Which biaxial strain in the (10-10) plane gives Si2GeSn (P3m1) a volume per atom of 26.3 Å³, within 0.1 Å³, is determined here by calculations with PBE in SIESTA 5.4.2. Runs could be performed at -1.2, 0, +1.2 and +2.4 % and at no other settings.

At 0 %, the first run yields 25.3 Å³. The value so far was too low. Since stretching a crystal usually gives it more volume, the next run moved to +1.2 %, which gave 25.8 Å³.

By a linear estimate from the last two runs, the target lies at about +2.4 %. At +2.4 %, the nearest setting available, the value is 26.3 Å³. That result is within the tolerance, and no further runs were needed.